## Which of the crystals with the Heusler structure that contain silver has the wanted density

I want to find which of 10 crystals with the Heusler structure that contain silver has a density of 6.875 g/cm³, within 0.090 g/cm³. I calculate the density one candidate at a time with PBEsol in VASP.

Each candidate is listed with its mean atomic mass, known beforehand.

```
candidate,mean atomic mass (u)
LiAlAg2,62.4
PrCdAg2,117.3
MgCdAg2,88.1
ScCdAg2,93.3
LiAg2Ge,73.8
LiAg2P,63.4
AlCu2Ag,65.5
Eu2AgGe,121.1
AgPd2Bi,132.4
LiGa2Ag,63.6
```

I rely on a trend seen in earlier results for crystals with the Heusler structure that contain silver: those with a higher mean atomic mass mostly have a higher density.

The first candidate is AlCu2Ag, and its density comes out as 8.059 g/cm³.

Too high, so I move to a lower mean atomic mass and pick LiAlAg2 (62.4 u). The result is 6.833 g/cm³.

That matches the target of 6.875 g/cm³, so the search ends here after two runs.